## The bulk modulus of crystals that contain zirconium: locating a match

Among 8 crystals that contain zirconium, which one has a bulk modulus of 110.96 GPa (within 5.00 GPa)? We compute candidates singly with PET-OMAD-S in UPET. We start from the volume per atom of the candidates, which earlier calculations provide and the following table shows.

| candidate | structure | volume per atom (Å³) |
|---|---|---|
| YZr3B8 | P6/mmm | 10.469 |
| ZrInN2 | P4/mmm | 12.412 |
| ZrNbCN | P4mm | 11.499 |
| ZrSiGeC | R3m | 18.327 |
| ZrOs2 | P6_3/mmc | 16.453 |
| ZrSn3O8 | R-3 | 11.266 |
| ZrRu | CsCl type | 16.841 |
| Zr2SiGe | P2_1/m | 17.795 |

Earlier results on crystals that contain zirconium guide the search. In that group, crystals whose volume per atom is larger mostly have a lower bulk modulus.

A first calculation for Zr2SiGe yields 130.74 GPa.

The result exceeds the target. Next comes ZrSiGeC, whose volume per atom is larger at 18.327 Å³, and it yields 109.99 GPa.

This meets the target 110.96 GPa, so this crystal is the one we look for. The search ends after two runs.